A search over crystals that contain niobium for a chosen value of density

Our task is to find, among 10 crystals that contain niobium, a crystal whose density is 4.106 g/cm³, within 0.300 g/cm³. Each candidate is calculated in turn with PET-OMat-S, using UPET. Each candidate's mean atomic mass is already available. The table below collects these values.

| candidate | structure | mean atomic mass (u) |
|---|---|---|
| TaNbCrC3 | Imm2 | 60.3 |
| Ba2NbFeO6 | I4/mmm | 51.9 |
| NbSi4C5 | P3m1 | 26.5 |
| Ta2NbCr3C6 | Pmmm | 56.9 |
| Nb6P5C | P2/m | 60.4 |
| TiNbMo2O8 | C2/m | 38.4 |
| Hf3Nb3C2N4 | C2/m | 74.5 |
| Li3Nb2Ir3B | R3m | 88.2 |
| TiNb2Al8 | C2/m | 40.9 |
| TiTa2NbO8 | C2/m | 52.6 |

A useful guide comes from earlier results for crystals that contain niobium. Those with a higher mean atomic mass mostly have a higher density, so we pick candidates with this in mind.

1. Our first candidate, TiTa2NbO8, has a density of 7.354 g/cm³.
2. The result is above the target. We therefore try NbSi4C5, with a lower mean atomic mass of 26.5 u, and obtain 3.910 g/cm³.

This is the crystal we were looking for, and the search ends here after two runs.